The question here is which of 11 crystals that contain selenium reaches a formation energy of −0.18 eV/atom, within 0.02 eV/atom. Candidates are calculated one after the other with optB86b-vdW, using VASP.

Listed below is the mean nearest-neighbour distance for each candidate, known from calculations carried out earlier.

| candidate | structure | mean nearest-neighbour distance (Å) |
|---|---|---|
| GeSb2Te2Se2 | I-4m2 | 2.931 |
| Zn5Se3S2 | I-4m2 | 2.399 |
| Sn4TeSeS2 | Pm | 2.713 |
| Ga2TeSe | R3m | 2.519 |
| In2TeSe | R3m | 2.765 |
| TiSnSe3S | Cm | 2.552 |
| Al2TeSe | R3m | 2.565 |
| PtSeS | P3m1 | 2.465 |
| Cd5Se3S2 | I-4m2 | 2.600 |
| GeSb2Te2Se2 | R3m | 2.879 |
| GaTlTeSe | P-3m1 | 2.673 |

Earlier results for crystals that contain selenium show that those with a larger mean nearest-neighbour distance mostly have a higher formation energy. This guides the choice of candidates. The first candidate is Al2TeSe, and its formation energy comes out as −0.52 eV/atom. To bring the result up, the search picks a crystal with a larger mean nearest-neighbour distance: GeSb2Te2Se2 (R3m) (2.879 Å). It gives −0.18 eV/atom. It matches the target of −0.18 eV/atom, so the search ends here.